### Lattice parameter b of In2CuAuTe4 (I-4) as a function of share of In replaced by Al

Target: a lattice parameter b of 12.1616 Å ± 0.0300 Å for In2CuAuTe4 (I-4), by adjusting the share of In replaced by Al. Calculations: PBEsol, VASP. Settings available for runs: 0, 25, 50, 75 and 100 %. Intermediate values are not covered.

The first run, at 100 %, gives 12.0900 Å. 50 % is tried next and gives 12.3812 Å. It was the only direction left, because the first run used an extreme setting and its value was too low.

The target is bracketed by 50 % and 100 %. Running at 75 % yields 12.2396 Å. Between 75 % and 100 % there is no further setting, and the target 12.1616 Å lies between their results. Neither is within the tolerance. The closest result is 12.0900 Å, from 100 %. Interpolating linearly, the target would be met at about 88 %.